The question is at which pressure the density of Co3NiSi4 (R3) reaches 7.11 g/cm³, within 0.01 g/cm³. I answered it with LDA calculations in CP2K 2026.2. I can only run the calculations at 0, 1.5, 3 and 6 GPa, so the answer has to come from one of those settings.

At 0 GPa the first calculation gives 6.95 g/cm³. At this point the value is too low. Since pressure raises the density, I moved to 3 GPa, which gave 7.03 g/cm³. A linear estimate from the last two runs gives roughly 6.0 GPa, so the next run was at 6 GPa, the closest I can do, with 7.11 g/cm³. That is within the tolerance, so I stopped there.